## The transverse speed of sound of crystals of space group I-4m2: a screening study

Which of 8 crystals of space group I-4m2 has a transverse speed of sound of 2.021 km/s, within 0.080 km/s? The transverse speed of sound is calculated with PET-OMat-S in UPET, one candidate at a time. For every candidate, the mean atomic mass is known in advance, as listed here.

| candidate | mean atomic mass (u) |
|---|---|
| Si4GeSn | 50.6 |
| CdHgTeSe | 129.9 |
| CoPdB2 | 46.7 |
| Hg5Te2S3 | 135.4 |
| ZrCoRuSi2 | 61.5 |
| Cd2HgSe2S | 102.6 |
| CoNiB2 | 34.8 |
| CoPtB2 | 68.9 |

The choice of candidates follows a trend seen in earlier results for crystals of space group I-4m2, where a higher mean atomic mass mostly goes with a lower transverse speed of sound. Candidate 1 is ZrCoRuSi2, and the result is 3.561 km/s. With the result too high, the search turns to a higher mean atomic mass. CdHgTeSe, with 129.9 u, gives 1.460 km/s. Linear estimation from the last two results places the target near a mean atomic mass of 111.6 u. The closest remaining candidate is Cd2HgSe2S, at 102.6 u, which gives 1.619 km/s. This is below the target, so the next candidate has a lower mean atomic mass: CoPtB2, with a mean atomic mass of 68.9 u. It gives 1.848 km/s. Outcome of the screening: no match. Expected range of mean atomic mass, from the results and the search rule: 61.5 u to 68.9 u. Untried candidates in that range: none. Closest computed value: 1.848 km/s, for CoPtB2.